This search looks among 8 crystals of space group Cmmm for a Fermi velocity of 4.69 ×10⁵ m/s, within 0.08 ×10⁵ m/s, calculating one candidate at a time with SCAN in VASP. All calculations start from structures relaxed with PBEsol. The mean atomic mass of each candidate is already known and is listed below.

| candidate | mean atomic mass (u) |
|---|---|
| VW3 | 151 |
| TiNbGe2 | 72 |
| Co2NiPt | 93 |
| NbRu | 97 |
| AgW | 146 |
| ZrSi | 60 |
| MnFe2Co | 56 |
| TiCo2Mo | 65 |

Earlier results for crystals of space group Cmmm show that those with a higher mean atomic mass mostly have a higher Fermi velocity, and this guides the choice.

For the first candidate, VW3, the result is 6.35 ×10⁵ m/s.

Too high. Next comes Co2NiPt, whose mean atomic mass is lower at 93 u, and it gives 4.18 ×10⁵ m/s.

Drawing a straight line through the last two results points to a mean atomic mass of about 107 u. NbRu, with 97 u, is nearest among those left and gives 4.75 ×10⁵ m/s.

That value lies within the tolerance, and the search among crystals ends here after three runs.